## TaC (rock salt): strain normal to the plane as a function of biaxial strain in the (001) plane

This entry seeks the biaxial strain in the (001) plane at which TaC (rock salt) has a strain normal to the plane of -0.6 %. A deviation of 0.1 % is accepted. The runs use r2SCAN in the unnamed plane-wave code. The permitted settings are -1.6, -0.8, +0.8 and +1.6 %. Runs at other settings are not possible.

The first run, at +0.8 %, gives -0.3 %.

The value so far is too high. It is known that a crystal that is stretched in a plane usually gets thinner across it. The next setting is chosen on the side this points to. That setting is +1.6 %. It gives -0.6 %. This lies within the tolerance, and the search ends.